This exercise looks for an ionisation energy of 5.51 eV, within 0.10 eV, among 14 films with (100) faces. Candidates are run one after the other with PBEsol in SIESTA.

Previous calculations provide the band gap of each candidate. The table lists them.

| candidate | crystal structure | film | band gap (eV) |
|---|---|---|---|
| Li3PS4(100) | I-42m | 5.5 Å | 2.7 |
| AlGa2AsP2(100) | I-4m2 | 3.9 Å | 1.8 |
| BaSrZr2O6(100) | I-42m | 8.7 Å | 3.5 |
| Si2Ge3Sn(100) | I-4m2 | 8.1 Å, H-capped | 0.9 |
| CsCuO(100) | Cmcm | 8.9 Å | 1.0 |
| SiO2(100) | rutile | 4.2 Å | 4.5 |
| HfO2(100) | – | 9 Å, Hf at the surface | 3.3 |
| MgGeN2(100) | Pna2_1 | 8.2 Å | 1.4 |
| ZrO2(100) | P4_2/nmc | 9.0 Å | 3.0 |
| Cs2SnBrCl5(100) | I4mm | 7.4 Å | 2.6 |
| Si3Sn(100) | Pmma | 5.9 Å, H-capped | 1.2 |
| ZrTiO4(100) | Pmn2_1 | 3.9 Å | 4.2 |
| VBS4(100) | I-4 | 5.0 Å | 0.4 |
| Si3GeC2(100) | Imm2 | 8.0 Å | 0.2 |

Within films with (100) faces, earlier results show that the ionisation energy is mostly higher when the band gap is larger. Candidates are chosen with this in mind. We start with HfO2(100) and obtain an ionisation energy of 4.99 eV. Since the value is below the target, the next choice is BaSrZr2O6(100), whose band gap is larger at 3.5 eV. The result is 5.48 eV. This crystal is the one that was looked for, and the search ends.